Picking out one of the crystals of three elements by its elastic constant C33

The task: find, among 15 crystals of three elements, a crystal whose elastic constant C33 is 282 GPa, within 9 GPa. Each candidate gets its own SevenNet-0 calculation in SevenNet.

The table lists the mean nearest-neighbour distance of every candidate, taken from earlier calculations.

| candidate | mean nearest-neighbour distance (Å) |
|---|---|
| Ga2AsP (P-4m2) | 2.42 |
| AgAu2Sn3 (R-3c) | 2.89 |
| YScN2 (P4/mmm) | 2.37 |
| Pb2TeSe (P4/mmm) | 3.20 |
| MgGeO3 (R32) | 1.95 |
| MnSiO3 (R-3) | 1.85 |
| Al3NiAg (P3m1) | 2.50 |
| Al2CuIr (P4/mmm) | 2.62 |
| Co6PdPt (P4/mmm) | 2.58 |
| Cd6TeSe5 (P3m1) | 2.70 |
| ScInSe3 (P6_3/mmc) | 2.69 |
| TaSi7C8 (R3m) | 1.90 |
| Nb2SiC (R-3m) | 2.34 |
| TiMoC (I-4m2) | 2.08 |
| Co2Ni3Pt3 (P4mm) | 2.50 |

Earlier results for crystals of three elements show that those with a larger mean nearest-neighbour distance mostly have a lower elastic constant C33. We use this to guide the choice.

Our first choice, ScInSe3, yields 95 GPa. The result falls short, so we pick MgGeO3, whose mean nearest-neighbour distance is smaller at 1.95 Å. We obtain 296 GPa. A straight line through the last two results puts the target at a mean nearest-neighbour distance of about 2.00 Å. Of the candidates left, TiMoC comes nearest (2.08 Å), and it gives 280 GPa. So this is the crystal we want. The search takes three runs in total.